Searching crystals of four elements for a given minimum direct gap

Among 9 crystals of four elements, we look for one with a minimum direct gap within 0.100 eV of 1.961 eV. Calculations with HSE03 in VASP 6.6.1 are run for one candidate at a time. These calculations use structures that had already been relaxed with PBEsol. Each candidate's mean atomic mass is already available, as the table shows.

```
candidate           mean atomic mass (u)
Mg2HgTe2Se (I-4m2)                    97
ZrSi3Sn2O12 (P1)                      34
Mg2VBO6 (R3)                          21
Cd2SnPb2S5 (R3m)                      92
Al2Ga5As6P (R3m)                      63
CaSnPbCl6 (P312)                      64
YScTa2O8 (P2)                         52
Mg2HgSeS2 (P3m1)                      65
ScAlTeC (R3m)                         53
```

Among crystals of four elements, a higher mean atomic mass mostly goes with a smaller minimum direct gap, according to earlier results. We use this to choose the next candidate.

1. First, CaSnPbCl6 is calculated. The result is 3.576 eV.
2. The result is above the target. We therefore turn to a crystal with a higher mean atomic mass, namely Cd2SnPb2S5 (92 u), and obtain 0.974 eV.
3. The value falls short of the target, which points to a crystal with a lower mean atomic mass. Mg2HgSeS2 has 65 u, and its calculation gives 1.421 eV.

We can now state the result of the search. Based on what has been computed and on the rule that directed the choices, the mean atomic mass we are looking for lies between 64 u and 65 u. No untried candidate falls within these limits. The closest result remains that of Mg2HgSeS2, at 1.421 eV.